Finding the biaxial strain in the (001) plane that gives Ba2LaNbO6 (C2/m) a chosen band gap

The question for Ba2LaNbO6 (C2/m) is at which biaxial strain in the (001) plane its band gap reaches 3.005 eV, within 0.006 eV. We answer it with PW91 calculations in VASP. Before these calculations, the structures were relaxed with a different method, PBEsol. The calculations can only be run at the following settings: -3.6, -2.4, -1.2 and 0 %.

Our first run is at -2.4 %. It gives 3.054 eV. Too high, then. To learn which way to go, a second run is made at -1.2 %, and it gives 3.097 eV.

From a straight line through the two latest points, the target should lie near -3.8 %. The closest setting available, -3.6 %, yields 3.009 eV. At -3.6 % the result is 3.009 eV, which meets the target of 3.005 eV after three runs.